The task is to find the biaxial strain in the (001) plane at which CsGeI2Br (Pmmm) has a strain normal to the plane of -0.4 %, to within 0.1 %. Each run uses PBEsol in VASP 6.6.1. Runs can only be done at -1.6, -0.8, +0.8 and +1.6 %. Nothing in between is available.

The first run, at -0.8 %, gives 0.5 %. We know that a crystal that is stretched in a plane usually gets thinner across it. With the value so far too high, the next setting to try is +1.6 %. It gives -0.9 %. A straight line through the two latest runs crosses the target at about +0.74 %. The run at +0.8 %, nearest to this, gives -0.5 %. This meets the target: at +0.8 %, the value is -0.5 %.